PBEsol calculations in VASP are used to find, among 11 crystals that contain germanium, one with an effective hole mass of 1.51 mₑ. A result within 0.05 mₑ counts as a match. Candidates are calculated one by one.

Earlier calculations provide these values of the band gap:

| candidate | structure | band gap (eV) |
|---|---|---|
| Si11Ge3 | Imm2 | 0.37 |
| YTaSiGeO8 | I-4 | 3.47 |
| Ca3Ga3Ge2SnH3 | R3 | 0.35 |
| Si6Ge | R3m | 0.40 |
| Mg2GeH2O5 | Imm2 | 3.68 |
| Li4GeSn3N4O4 | P1 | 1.84 |
| Hf5GeN8 | R-3m | 0.63 |
| HfPdGe | half-Heusler | 0.60 |
| Si8GeSnC10 | R3m | 0.74 |
| Si5Ge | Pm | 0.35 |
| HfSiGe4N8 | R3m | 1.89 |

Within crystals that contain germanium, the effective hole mass is mostly larger where the band gap is larger. Earlier results show this trend. It guides which candidate comes next.

First candidate: Si6Ge, with an effective hole mass of 0.21 mₑ. The value falls short. Moving to a larger band gap, the next candidate is HfSiGe4N8 (1.89 eV). It gives 0.78 mₑ. Too low. YTaSiGeO8 is chosen next for its larger band gap of 3.47 eV. The result is 1.53 mₑ. This crystal is the match. The search took three runs.